Looking through crystals of three elements for the Debye temperature we are after

The search runs over 9 crystals of three elements. The target Debye temperature is 459 K, within 10 K. One candidate at a time gets a PET-MAD-S 1.6 calculation in UPET 0.3.1. From earlier calculations, we already know the mean nearest-neighbour distance of each candidate. Here they are.

```
candidate,mean nearest-neighbour distance (Å)
AlIn5As6 (P-4m2),2.599
HgPdP4 (Pc),2.287
K6MgTe4 (P6_3mc),3.195
IrWO5 (Amm2),1.881
HgGeTe2 (R-3m),2.996
Sc4InN5 (C2/m),2.226
Ca3PF3 (Pm-3m),2.639
CuInS2 (Pmn2_1),2.347
ZnCdTe2 (P3m1),2.697
```

Among crystals of three elements, earlier results link the two properties. A larger mean nearest-neighbour distance mostly comes with a lower Debye temperature. That guides the next choice.

The first candidate is HgPdP4. Its Debye temperature comes out at 262 K. Too low. We move to IrWO5, whose mean nearest-neighbour distance is smaller at 1.881 Å. That gives 458 K. That is close enough to the target. This crystal is the one, and it took two runs to find.